Finding the strain along [010] under uniaxial stress at which WMo2Si5Ge (Cm) has the desired volume per atom

This search concerns WMo2Si5Ge (Cm): which strain along [010] under uniaxial stress brings its volume per atom to 13.345 Å³, within 0.020 Å³? Each run is a calculation with PBEsol in VASP. Only the settings -3.6, -2.4, -1.2 and 0 % are available for runs.

Starting at -1.2 %, the result is 13.463 Å³. The value obtained is too high. Physically, stretching a crystal usually gives it more volume. The search accordingly proceeds to -2.4 %, with a result of 13.351 Å³. This is within the tolerance, and the search ends here.